Calculations with LDA in Quantum ESPRESSO were used to find at which pressure the maximum zone-centre phonon frequency without LO shift of HfO2 (P4_2/nmc) came to 711.8 cm⁻¹, within 2.0 cm⁻¹. Only 0, 3, 6, 9 and 12 GPa were available as settings for the runs.

A first run was made at 6 GPa, giving 706.4 cm⁻¹. Since the result was too low and a single run did not show the direction, 0 GPa was tried next. The value there was 681.0 cm⁻¹. The last step went the wrong way, so the next run was at 12 GPa, on the other side. It gave 729.4 cm⁻¹. A straight line through the last two runs reached the target at about 7.6 GPa. The nearest available setting was 9 GPa, which gave 718.1 cm⁻¹. The search closed with no setting inside the tolerance. The results for 6 GPa and 9 GPa, two neighbouring settings, lay on either side of 711.8 cm⁻¹. Of these, 6 GPa was closer, giving 706.4 cm⁻¹. A linear estimate put the target at roughly 7.4 GPa.